Finding the biaxial strain in the (0001) plane that gives AlGa3O6 (R3) a chosen birefringence

This section searches for the biaxial strain in the (0001) plane that brings the birefringence of AlGa3O6 (R3) to -0.0153, to within 0.0040, using PBE calculations in VASP 6.6.1. For this question the available settings are -1.5, 0, +1.5 and +3 %. No other values can be computed.

A first run is made at 0 %. It gives -0.0259. With the result too low and only one point so far, a second run at -1.5 % is needed. It yields -0.0080. No setting reaches the target of -0.0153. The neighbouring settings -1.5 % and 0 % give results on either side of it, but neither lies within the tolerance. The closer of the two is -1.5 %, with -0.0080. A straight line between the two results crosses the target at about -0.9 %.